Calculations with r2SCAN in VASP are used to identify which of 12 crystals that contain magnesium has a band gap of 0.985 eV, to within 0.100 eV. They are done one candidate at a time. The geometries entering these calculations come from an earlier relaxation with PBEsol. Each candidate's mean atomic mass is available beforehand and is shown in the table.

```
candidate             mean atomic mass (u)
NaMgAs (P4/nmm)                         41
Sr5Mg (R32)                             77
Mg2Sn3O5 (Imm2)                         48
Mg2CdSnSe4 (P4/mmm)                     74
BaLi2MgP2O8 (P-3)                       26
CaMg2CdS4 (Cm)                          41
CaMg2BiP (P3m1)                         66
MgScSe2I (P2/m)                         71
Mg8Hg4TeSe4S7 (P3m1)                    69
Mg2SnO4 (spinel)                        33
Mg3Ag5 (C222)                           77
Mg2Ge (antifluorite)                    40
```

For crystals that contain magnesium, earlier results indicate that a higher mean atomic mass mostly goes with a smaller band gap, and the choice of candidates is guided by this.

Starting with BaLi2MgP2O8, the band gap is found to be 6.777 eV.

Since the value lies above the target, Sr5Mg follows, with its higher mean atomic mass of 77 u. It yields 0.000 eV.

The result falls short of the target. The next candidate therefore has a lower mean atomic mass: CaMg2BiP (66 u), which gives 0.956 eV.

Since this is within the tolerance, this crystal is the one that was looked for.